MoP (WC type): the thickness of a film with (11-20) faces that gives the wanted mean nearest-neighbour distance

At which thickness of a film with (11-20) faces does the mean nearest-neighbour distance of MoP (WC type) come to 2.420 Å, within 0.001 Å? This is determined with PBE in the unnamed plane-wave code. Calculations are available for 4.9, 8.1, 11.3 and 14.6 Å only.

Starting at 11.3 Å, a value of 2.428 Å is obtained. This is too high, and the direction of the required change is not known from one run, so a second run is made at 4.9 Å. It gives 2.410 Å.

Since the target is bracketed by the runs at 4.9 Å and 11.3 Å, the next run is made at 8.1 Å, between the two. It yields 2.420 Å. With this, the tolerance is satisfied. In total, three runs were made.

For reference, the runs are collected below in chronological order.

| thickness (Å) | mean nearest-neighbour distance (Å) |
|---|---|
| 11.3 | 2.428 |
| 4.9 | 2.410 |
| 8.1 | 2.420 |